Identification of a crystal with the required minimum direct gap among crystals that contain hafnium

From 11 crystals that contain hafnium, a crystal with a minimum direct gap of 2.5 eV, within 0.1 eV, is to be found. Candidates are calculated singly with PBE in GPAW. The table below lists the mean nearest-neighbour distance of every candidate, as obtained in earlier calculations.

\begin{tabular}{lr}
\hline
candidate & mean nearest-neighbour distance (Å) \\
\hline
HfTi3O8 (Cmmm) & 1.9779 \\
HfSi4GeN8 (I-4) & 1.7824 \\
HfSiTe4 (Cmc2\_1) & 2.7046 \\
HfSiO4 (P-4m2) & 1.8929 \\
HfTi2GeO8 (Imm2) & 1.9496 \\
HfZnP2 (R3m) & 2.4422 \\
Zr2HfGeO8 (Imm2) & 1.9996 \\
Zr3HfO8 (I-42m) & 2.0693 \\
BaSc2HfO6 (P4/mmm) & 2.1501 \\
Hf3TiO8 (P-4m2) & 2.0376 \\
ZrHfTiSiO8 (I-4m2) & 1.7990 \\
\hline
\end{tabular}

The choice is guided by a trend seen in earlier results for crystals that contain hafnium: as the mean nearest-neighbour distance rises, the minimum direct gap mostly falls.

The search starts with Zr2HfGeO8, for which 2.1 eV is obtained. The result is too low. HfSiO4, whose mean nearest-neighbour distance is smaller at 1.8929 Å, follows and gives 2.4 eV. This crystal is therefore the one that was sought, and the search ends.